## Candidate search for a given mean nearest-neighbour distance among crystals that contain selenium

Among 12 crystals that contain selenium, one with a mean nearest-neighbour distance of 3.04 Å ± 0.03 Å is sought. Each candidate is calculated in turn, using SevenNet-0 in SevenNet. For each candidate the mean atomic mass is known in advance:

| candidate | structure | mean atomic mass (u) |
|---|---|---|
| Ge2SnTe2Se | Cm | 100 |
| ZnSe | wurtzite | 72 |
| SnPb2Te2Se | P-3m1 | 145 |
| ScBiSeO2 | Cmcm | 73 |
| Sn4Te2SeS | C2/m | 105 |
| Na2Se | antifluorite | 42 |
| AlCuSeS | Cc | 50 |
| MgHg2SeS2 | P3m1 | 95 |
| TaNbAl2Se8 | C2/m | 80 |
| AlGa2Ag3Se6 | C2 | 80 |
| InCuSeS | I2_12_12_1 | 72 |
| NaMo3Se3 | P6_3/m | 78 |

For crystals that contain selenium, earlier results indicate that mean atomic masses and mean nearest-neighbour distances mostly rise together. Candidates are chosen accordingly. Candidate 1, AlGa2Ag3Se6: mean nearest-neighbour distance 2.51 Å. That is too low. Next comes a crystal with a higher mean atomic mass: SnPb2Te2Se, at 145 u. It gives 3.17 Å. Too high. Next is Sn4Te2SeS, with the lower mean atomic mass of 105 u, giving 3.02 Å. This crystal matches the target of 3.04 Å. The search ends after three runs.